The aim is the biaxial strain in the (0001) plane that brings the minimum direct gap of WMoS4 (P-6m2) to 1.90 eV, within 0.03 eV. Calculations with PBE+D3(BJ) in GPAW 26.7.0 answer this. Runs exist for -3, -1.5, 0, +1.5 and +3 % and for no other setting.

The first run, at 0 %, gives 1.53 eV. Too low, but with one run the direction is unknown. A second run at +3 % gives 1.22 eV. A straight line through the last two runs reaches the target at about -3.6 %. The nearest available setting, -3 %, gives 1.91 eV. This is within tolerance of the target, and the search ends.

The runs described above are summarized in the following table, in order of execution.

```
strain (%)  minimum direct gap (eV)
0                              1.53
3                              1.22
-3                             1.91
```